Finding the strain along [100] under uniaxial stress that gives Na3V6N11 (P4bm) the wanted mean nearest-neighbour distance

Here we search for the strain along [100] under uniaxial stress that gives Na3V6N11 (P4bm) a mean nearest-neighbour distance of 1.892 Å, within 0.001 Å. Each run is a calculation with r2SCAN+D3(BJ) in the unnamed plane-wave code. For this question, the runs are limited to -3, -2, -1 and 0 %. Other settings cannot be computed here.

Our first run is at 0 %. It gives 1.902 Å. So far the value is too high. Here some physics helps: stretching a crystal usually moves its atoms apart. Following that, we try -2 % and get 1.893 Å. Good, that lies within the tolerance of the target value. The search ends here.